We need the share of S replaced by Te that brings the volume per atom of SiS2 (Ibam) to 36.58 Å³, within 0.50 Å³. Runs are made with optPBE-vdW in VASP. We can run at 0, 25, 50, 75 and 100 % and at no other setting.

At 75 %, the first calculation gives 34.73 Å³. Too low. The direction is not yet known. A probe at 25 % gives 29.19 Å³.

A straight line through the last two runs reaches the target at about 92 %. The nearest available setting is 100 %. It gives 36.52 Å³. That meets the target of 36.58 Å³ within the tolerance. No further runs are needed.